The target is a volume per atom of 9.19 Å³ within 0.50 Å³. Candidates are 9 crystals of four elements, calculated successively with PBEsol in VASP.

For guidance, the mean atomic mass of each candidate is listed:

| candidate | mean atomic mass (u) |
|---|---|
| MgZnSn2O4 (Pm) | 49 |
| Be3CdSeS3 (Amm2) | 39 |
| Al5Ni2AgRu (Pmm2) | 51 |
| KMnAgS2 (I-4m2) | 53 |
| VMn3Al2B4 (Cm) | 31 |
| Sr2TiMoTe6 (P-3m1) | 108 |
| LiCrPBr (P3m1) | 42 |
| MgZnCd2O4 (Cm) | 47 |
| AlGa2BN4 (Pm) | 29 |

Guided by earlier results, in which crystals of four elements with a higher mean atomic mass mostly show a larger volume per atom, the search proceeds accordingly.

First, Al5Ni2AgRu is calculated: 15.83 Å³.

Too high. A lower mean atomic mass is needed, so AlGa2BN4 (mean atomic mass 29 u) is calculated, giving 9.67 Å³.

This is the crystal sought, found after two runs.